Adjusting the biaxial strain in the (0001) plane to obtain the required density in SrCaO2 (R-3m)

Using VASP 6.6.1 with HSE06, a series of runs is made to locate the biaxial strain in the (0001) plane at which the density of SrCaO2 (R-3m) matches 4.21 g/cm³ to within 0.01 g/cm³. Runs may be carried out at -2, -1, 0, +1 and +2 %, and at no other settings.

The search begins at -1 %, where the value is 4.33 g/cm³. The value so far is too high. Since stretching a crystal usually lowers its density, the next setting lies on the side this indicates, and +1 % gives 4.21 g/cm³. That lies within tolerance of the target of 4.21 g/cm³, and the search stops after two runs.